At what pressure does the lattice parameter c of SiO2 (P3_121) reach 5.320 Å, to within 0.010 Å? Calculations with Vashishta in LAMMPS answer the question. The choice is limited, as the calculations can be carried out only at 0, 2, 4 and 8 GPa.

We begin at 8 GPa, which yields 5.105 Å. At this point the value is too low. It is well established that pressure usually shortens the lattice parameters, so 4 GPa is the sensible next step. It gives 5.193 Å. Drawing a straight line through the two most recent results puts the target near −1.8 GPa. We run at 0 GPa, the closest setting on offer, and get 5.317 Å. This falls within the tolerance of the target, and the search ends after three runs.